Which biaxial strain in the (10-10) plane gives GaAs (wurtzite) a minimum direct gap of 0.297 eV, to within 0.010 eV? Calculations with PBEsol+D3 in SIESTA are used to find out. Consider only -2, -1, 0 and +1 %, since runs at any other setting are not possible here.

We begin at 0 % and obtain 0.489 eV.
Since the value is too high and one run does not fix the direction, a second point is taken at -2 %. It gives 0.592 eV.
Since the step increased the distance to the target, the next setting is +1 %, on the opposite side. It yields 0.293 eV.
This meets the target of 0.297 eV within the tolerance. The search ends after three runs.
The exact value 0.297 eV corresponds, by interpolation between runs, to about +0.98 %.